We look for the biaxial strain in the (001) plane that brings the volume per atom of W2Si3Ge (Amm2) to 13.604 Å³, to within 0.020 Å³, with PBEsol calculations run in VASP. No setting other than -2.25, -1.5, -0.75 and 0 % can be run.

A first calculation at −1.5 % yields 13.436 Å³. The value so far is too low. Since stretching a crystal usually gives it more volume, the next setting is −0.75 %, which gives 13.596 Å³. That meets the target 13.604 Å³ within the tolerance. Search complete after two runs.